A minimum direct gap of 4.4 eV, within 0.2 eV, is the target for a search among 10 crystals of two elements. Each candidate is calculated in turn with MGGAC in VASP 6.6.1. The geometries used here were obtained from an earlier relaxation with r2SCAN. Each candidate is listed below with its known mean atomic mass.

| candidate | mean atomic mass (u) |
|---|---|
| LaAs2 (P2_1/c) | 96.25 |
| AlN (wurtzite) | 20.49 |
| InP (zinc blende) | 72.90 |
| Sn3P4 (P-43m) | 68.58 |
| Ga2Te5 (I4/m) | 111.06 |
| AlP (zinc blende) | 28.98 |
| GaAs (zinc blende) | 72.32 |
| BN (zinc blende) | 12.41 |
| Si7Sn (P-4m2) | 39.41 |
| Si7Ge (P-4m2) | 33.65 |

Among crystals of two elements, a higher mean atomic mass has mostly gone with a smaller minimum direct gap in earlier results. The choice of candidate is guided by this.

The first candidate is AlN, with a calculated minimum direct gap of 5.5 eV. With the result too high, Si7Ge is calculated next, as its mean atomic mass of 33.65 u is higher. The value obtained is 1.3 eV. A straight line through the last two results puts the target at a mean atomic mass of about 23.94 u. Of the remaining candidates, AlP comes nearest (28.98 u) and gives 4.5 eV. The target of 4.4 eV is met, so this is the crystal that was looked for.